A target change in volume per atom among bismuth-doped crystals

Among 10 bismuth-doped crystals, we seek one with a change in volume per atom of 2.48 %, allowing a deviation of 0.10 %. Each candidate is calculated separately with r2SCAN, using VASP. Earlier calculations supply the distance to the site's neighbours of the candidates, and the table below gathers these values.

| candidate | crystal structure | defect | mean distance to neighbours (Å) |
|---|---|---|---|
| YZrHCl | R3m | Bi-doped, cell of 28 atoms | 3.05 |
| In2O3 | R-3c | Bi-doped, cell of 40 atoms | 2.34 |
| Si5GeSn2 | R3m | Bi-doped, cell of 32 atoms | 2.71 |
| Hf4TiC2N3 | R3m | Bi-doped, cell of 30 atoms | 2.44 |
| AlRu | CsCl type | Bi-doped, cell of 32 atoms | 2.81 |
| SnSb2Te2Se2 | R-3m | Bi-doped, cell of 28 atoms | 2.97 |
| Zn4GeSnO8 | F-43m | Bi-doped, cell of 28 atoms | 2.32 |
| MoSi2 | P6_222 | Bi-doped, cell of 27 atoms | 2.77 |
| Mg2Si | antifluorite | Bi-doped, cell of 48 atoms | 2.94 |
| IrRuO4 | P-42_1m | Bi-doped, cell of 24 atoms | 2.13 |

For bismuth-doped crystals, earlier results show that the distance to the site's neighbours and the change in volume per atom mostly move in opposite directions, with a larger distance to the site's neighbours usually meaning a smaller change in volume per atom. This pattern guided which candidates were tried.

The search begins with Bi-doped YZrHCl, and the calculation gives -0.81 %. The value falls short, so Bi-doped Si5GeSn2 is calculated next, as its distance to the site's neighbours of 2.71 Å is smaller. This gives 2.54 %. With this the search ended, since this crystal meets the target of 2.48 %, after two runs in total.